## Finding the pressure that gives Sc3Si2N3O4 (I-4m2) the wanted mean nearest-neighbour distance

The goal is a mean nearest-neighbour distance of 1.898 Å for Sc3Si2N3O4 (I-4m2), with a tolerance of 0.001 Å, and the setting we vary is the pressure. Each run is an r2SCAN calculation in VASP. We can only run the calculation at a fixed set of settings, namely 0, 2.5, 5, 7.5 and 10 GPa.

We start at 0 GPa and get 1.914 Å. The current value is too high. It is known that pressure usually brings the atoms closer together. Following that, the next setting is 2.5 GPa, with a result of 1.909 Å. A linear estimate from the last two points puts the target near 8.0 GPa. So we go to 7.5 GPa, the closest available setting, and get 1.898 Å. This result is within the tolerance, which ends the search.